We look for the biaxial strain in the (100) plane that brings the volume per atom of VW4Si7Ge3 (Cm) to 13.114 Å³, with a tolerance of 0.040 Å³, using PBEsol calculations in the unnamed code. The runs are restricted to -3.6, -2.4, -1.2 and 0 %, and no other settings can be used.

The first calculation is made at -1.2 % and gives 13.399 Å³.

The current value is too high, and stretching a crystal usually gives it more volume. This points towards -2.4 %, where the result is 13.140 Å³. That is within the tolerance, so the search finishes after two runs.